A target formation energy among crystals that contain calcium

Question: which of 13 crystals that contain calcium has a formation energy of -1.698 eV/atom, within 0.080 eV/atom? The formation energy is calculated with MACE-MPA-0 in MACE, one candidate at a time. Known volumes per atom of the candidates, from earlier calculations:

| candidate | volume per atom (Å³) |
|---|---|
| BaCaAlRuO6 (F-43m) | 12.0 |
| SrCaGe2O6 (Pmma) | 11.2 |
| CaAlNO (Pmc2_1) | 13.6 |
| CaZrCu2Sn2 (R3m) | 21.8 |
| Ca3PbO4 (C2/m) | 15.3 |
| CaTiN2 (I-42d) | 14.8 |
| Ba2CaSn3O9 (P4/mmm) | 14.2 |
| CaAl2Si2 (P-3m1) | 21.0 |
| CaO2 (I4_1/amd) | 16.6 |
| SrCaIr3O8 (R3m) | 13.9 |
| Ca4BiAsO (I4mm) | 25.5 |
| Ca2PbP2 (P-4m2) | 26.9 |
| CaZn5O6 (Cm) | 13.2 |

Earlier results for crystals that contain calcium show that those with a larger volume per atom mostly have a higher formation energy. This guides the choice.

For SrCaIr3O8, the first candidate, the formation energy is -1.596 eV/atom. Since the value is too high, the next candidate has a smaller volume per atom: CaZn5O6, with 13.2 Å³. Result: -1.774 eV/atom. This is the crystal sought, and the search stops here after two runs.